### A worked search: maximum instantaneous d-shell moment across crystals that contain indium

We have 8 crystals that contain indium and want one whose maximum instantaneous d-shell moment is 1.7 μB, give or take 0.1 μB. The maximum instantaneous d-shell moment is calculated with w2dynamics 1.1.5 on the bands of Quantum ESPRESSO 7.5 at the PBEsol+DMFT level, one crystal at a time. The crystal structures used here had already been relaxed with r2SCAN, which is a different method. DMFT describes the paramagnet at 600 K.

Here is the maximum lasting d-shell moment of each candidate, as found in earlier calculations.

```
candidate     structure  max. lasting moment of a d shell (μB)
VInO4              P2/c                                   0.00
VInO3               R3c                                   1.95
ZrInNi2        P6_3/mmc                                   0.06
Nb15In            Pm-3m                                   0.13
Ti2In          P6_3/mmc                                   0.47
InNiBi     half-Heusler                                   0.05
MnIn2            P4/mmm                                   3.11
TaInRu2         Heusler                                   0.06
```

For crystals that contain indium, earlier results suggest that the maximum instantaneous d-shell moment is mostly larger where the maximum lasting d-shell moment is larger. This is our guide in choosing the next candidate.

Our first calculation is for ZrInNi2, and it gives 1.0 μB.

Since the value is too low, we look for a larger maximum lasting d-shell moment. Ti2In has 0.47 μB, and its result is 1.7 μB.

That is close enough to the target of 1.7 μB, so the search ends with this crystal.